### Searching among crystals that contain silver for a crystal with a set band gap

Which of 8 crystals that contain silver has a band gap of 1.937 eV, within 0.060 eV? I calculate the band gap with AM05 in SIESTA 5.4.2, one candidate at a time. The geometries come from a prior relaxation carried out with HSE06.

The table below lists the mean atomic mass of each candidate, which is already known.

| candidate | structure | mean atomic mass (u) |
|---|---|---|
| GaInCd4Ag2Se8 | Amm2 | 92.61 |
| GaAgTe2 | I-42d | 108.20 |
| InCd2AgSe4 | I-42m | 95.42 |
| AlAgO2 | P6_3/mmc | 41.71 |
| AlGaAg2Te4 | Pc | 102.86 |
| ZnAg2SiS4 | I-4 | 54.68 |
| GaCd2AgSe4 | I-42m | 89.79 |
| Ag2MoO4 | spinel | 53.67 |

Earlier results for crystals that contain silver show that those with a higher mean atomic mass mostly have a smaller value of band gap. I use this to choose the next candidate.

For ZnAg2SiS4, the first candidate, the band gap comes out as 1.768 eV. Too low, so I move to a lower mean atomic mass and pick Ag2MoO4 (53.67 u). The result is 1.976 eV. The result lies within the tolerance, so this crystal is the one sought.